### Finding the biaxial strain in the (001) plane that gives CaNb2O6 (P4_2/mnm) a chosen effective hole mass

Our task is to find the biaxial strain in the (001) plane for which the effective hole mass of CaNb2O6 (P4_2/mnm) comes to 2.273 mₑ, allowing a deviation of 0.009 mₑ. The calculations are done with r2SCAN in VASP 6.6.1. Keep in mind that the search is limited to the settings -3.6, -2.4, -1.2 and 0 %, because runs can only be carried out at these.

We begin at -2.4 % and obtain 2.212 mₑ. We are below the target. To learn which way to go, we need a second run, and at -1.2 % it gives 2.270 mₑ. This meets the target within the tolerance, and the search stops here. All together, two runs were made.